## Screening crystals of space group R3m for a given effective electron mass

Among 16 crystals of space group R3m, which one has an effective electron mass of 0.196 mₑ, within 0.010 mₑ? r2SCAN calculations in VASP are run for one candidate at a time. Earlier calculations give the minimum direct gap of each candidate:

```
candidate,minimum direct gap (eV)
AlBAsN,1.1
Zn5Te4S,1.0
GaAsO3,4.1
AlInCdO4,1.6
ZnInAsTe,0.6
MgCdTe2,1.8
GeSnSeS,0.4
NaAsCO,3.5
ZnCd4Te5,1.1
GaInP2,1.1
ZnAlAsS,1.8
Cd4HgS5,0.9
Zn4CdS5,2.1
ZnCd3Te3Se,0.9
Al4As3P,2.6
Cd7Se3S4,1.1
```

The choice follows a trend seen in earlier results for crystals of space group R3m. There, a larger minimum direct gap mostly means a larger effective electron mass.

1. Starting with Al4As3P gives an effective electron mass of 0.319 mₑ.
2. That is too high. So the next candidate has a smaller minimum direct gap: MgCdTe2, with 1.8 eV. It gives 0.140 mₑ.
3. A linear estimate from the last two results gives a minimum direct gap of about 2.1 eV. The nearest candidate left is Zn4CdS5 (2.1 eV). Result: 0.193 mₑ.

This is the crystal searched for. The search ends.